### Progress report: biaxial strain in the plane normal to [001] and the pressure of SnS2 (CdI2 type)

I am looking for the biaxial strain in the plane normal to [001] at which the pressure of SnS2 (CdI2 type) comes to -0.49 GPa (within 0.20 GPa), using PBEsol in the unnamed plane-wave code. I can only run calculations at the following settings: -4.92, -4.91, -2.67, +0.57 and +1.06 %.

At -2.67 % I get 3.10 GPa.

The value so far was too high. Since stretching a crystal lowers the pressure in it, I moved to +0.57 %, on the side this points to, and obtained -0.57 GPa.

Since this is within the tolerance, no further runs were needed.

The runs, interpolated, give about +0.4994 % as the setting for exactly -0.49 GPa.